A search was made for the biaxial strain in the (0001) plane at which the band gap of NaN3 (R-3m) equals 3.512 eV to within 0.008 eV, using LDA as implemented in SIESTA 5.4.2. Only the settings -1.6, -0.8, 0, +0.8 and +1.6 % can be examined, as the runs are restricted to these values.

The first calculation, at +0.8 %, gives 3.638 eV. The result lies above the target. To find out which way to go, a further run at +1.6 % was performed, which gives 3.674 eV.

From the last two runs, a linear estimate puts the target at roughly -2.00 %. The closest setting that can be used is -1.6 %, where the value is 3.518 eV. This lies within the tolerance, and the search ended there.